Finding the strain along [001] under uniaxial stress that gives ZrTiO4 (Cmmm) a target volume per atom

At what strain along [001] under uniaxial stress does the volume per atom of ZrTiO4 (Cmmm) come to 11.815 Å³, within 0.006 Å³? To find out, we ran PBE calculations in VASP 6.6.1 at several settings. Only the settings -1.5, -0.75, 0, +0.75 and +1.5 % are available for runs, so the search is limited to these.

The first run, at +1.5 %, gives 11.929 Å³. Our current value is too high. Physics points the way here: stretching a crystal usually gives it more volume. Following that, we moved to 0 % and obtained 11.873 Å³.

Fitting a straight line through the two most recent results gives about -1.55 %, and the nearest setting, -1.5 %, yields 11.814 Å³. The result is within the tolerance, which completes the search after three runs.